Pressure as a control on the density of OsAsP (Pmn2_1)

The aim here is to find the pressure at which OsAsP (Pmn2_1) attains a density of 10.325 g/cm³, to within 0.020 g/cm³. The density is computed with PBE in the unnamed code. No settings other than 0, 2, 4, 6 and 8 GPa were considered in the runs.

Starting at 0 GPa, the result is 10.153 g/cm³. The current value is too low, and the physics offers a clear guide here: pressure raises the density. Following this, the search turns to 4 GPa, where the value is 10.368 g/cm³. With the target between the values at 0 GPa and 4 GPa, a run at the intermediate setting 2 GPa follows. It yields 10.263 g/cm³. It is not possible to reach 10.325 g/cm³ within the tolerance with the available settings. The two neighbouring settings 2 GPa and 4 GPa give results on either side of it, the closer being 4 GPa at 10.368 g/cm³. Taking a straight line between them, the target would correspond to about 3.2 GPa.